Our target is a surface energy of 2.951 J/m², with a tolerance of 0.100 J/m², somewhere among 15 films with (10-10) faces. We calculate the candidates one by one with PBEsol in Quantum ESPRESSO. Earlier calculations give the mean nearest-neighbour distance of each candidate, listed in the table below.

| candidate | crystal structure | film | mean nearest-neighbour distance (Å) |
|---|---|---|---|
| AuPd(10-10) | R-3m | 4.1 Å | 2.70 |
| Ba2TiNbS6(10-10) | P-3m1 | 11.7 Å | 2.55 |
| MgGaAu2(10-10) | P6_3/mmc | 3.8 Å | 2.66 |
| ZrTaC2(10-10) | R-3m | 3.7 Å | 2.12 |
| LaScO3(10-10) | P6_3/mmc | 6.5 Å | 2.09 |
| CaNi2Si(10-10) | P6_3/mmc | 6.8 Å | 2.41 |
| ZrTi2N3(10-10) | P-3m1 | 10.6 Å | 2.04 |
| CuScO2(10-10) | R-3m | 3.7 Å | 1.86 |
| NiTe(10-10) | NiAs type | 6.9 Å | 2.55 |
| RuRe(10-10) | R-3m | 4.7 Å | 2.44 |
| Ti2CN(10-10) | R-3m | 3.5 Å | 1.98 |
| FeNi(10-10) | R-3m | 3.6 Å | 2.38 |
| PdSe(10-10) | NiAs type | 13.3 Å | 2.59 |
| LaInPt(10-10) | P-62m | 19.8 Å | 2.89 |
| Zr2NbN3(10-10) | P-3m1 | 11.0 Å | 2.14 |

For films with (10-10) faces, earlier results suggest that the surface energy is mostly lower when the mean nearest-neighbour distance is larger. The choice of candidates follows this trend.

First up is FeNi(10-10), with a result of 2.660 J/m².

Since the value is too low, we pick Zr2NbN3(10-10), whose mean nearest-neighbour distance is smaller at 2.14 Å. The calculation gives 2.675 J/m².

The target lies above this result, so the search continues with ZrTi2N3(10-10), which has a smaller mean nearest-neighbour distance of 2.04 Å. It yields 2.899 J/m².

This is the crystal the search was looking for.